This search asks which biaxial strain in the (111) plane gives Ca2HgSb (Heusler) a Fermi velocity of 5.59 ×10⁵ m/s, to within 0.01 ×10⁵ m/s. Each step is a PBEsol calculation in VASP. We can compute the crystal only at 0, +1, +2 and +3 %.

A first calculation at 0 % yields 5.68 ×10⁵ m/s. The search starts at an extreme setting, and the value there is too high. That leaves only one direction to go. Setting +1 % comes next and yields 5.64 ×10⁵ m/s. A straight line through the last two runs reaches the target at about +2.2 %. The nearest available setting is +2 %, and it gives 5.59 ×10⁵ m/s. That is within the tolerance, so the search stops here.

The table below lists every run described above, in the order we carried them out.

```
strain (%)  mean Fermi velocity (×10⁵ m/s)
0                                     5.68
1                                     5.64
2                                     5.59
```